Among 12 crystals of space group I-4, the aim was to find one whose minimum optical phonon frequency is 40.3 cm⁻¹, give or take 5.0 cm⁻¹. Each candidate was calculated in turn with PET-OMat-S, using UPET. Earlier calculations already give us the bulk modulus for every candidate, listed here:

| candidate | bulk modulus (GPa) |
|---|---|
| BeAg2SnS4 | 60.0 |
| Si9Pb | 77.0 |
| AlTlAg2S4 | 53.5 |
| GaCu2BiSe4 | 53.4 |
| VZnCu2S4 | 76.9 |
| Si9Sn | 79.8 |
| Sc2AlGaN4 | 154.5 |
| Zn2CdHgTe4 | 37.9 |
| BeAg2SnSe4 | 50.0 |
| ZnAg2SiSe4 | 51.2 |
| Si9Ge | 84.5 |
| LiBePS4 | 36.4 |

Earlier results for crystals of space group I-4 show that those with a higher bulk modulus mostly have a higher minimum optical phonon frequency, and I used that to guide the choice. For AlTlAg2S4, the first candidate, the minimum optical phonon frequency came out as 32.8 cm⁻¹. That is too low, so the next candidate had a higher bulk modulus: BeAg2SnS4, at 60.0 GPa. It gave 37.7 cm⁻¹. So this is the crystal in question, and the search ended after two runs.